Among 8 sheets that contain sulfur, we look for an electron affinity of 5.512 eV, with a tolerance of 0.090 eV. The electron affinity is calculated with r2SCAN in VASP 6.6.1, one crystal after another.

From earlier calculations, the candidates have the following band gaps.

| candidate | band gap (eV) |
|---|---|
| HfSnS4 | 0.724 |
| NbS2Cl2 | 1.962 |
| NbS2Br2 | 1.898 |
| CrPS4 | 1.468 |
| Zr3PtSeS7 | 0.987 |
| NbS2I2 | 1.748 |
| Zr2HfS6 | 1.600 |
| TiSn2S6 | 0.822 |

For sheets that contain sulfur, earlier results suggest that as the band gap rises, the electron affinity tends to fall. That helps in choosing which candidate to try. The search begins with NbS2I2. Its calculated electron affinity is 4.012 eV. This is too low, so we go to a crystal with a smaller band gap: Zr3PtSeS7, whose band gap is 0.987 eV. It gives 5.496 eV. So this is the crystal that matches the target of 5.512 eV, and the search ends.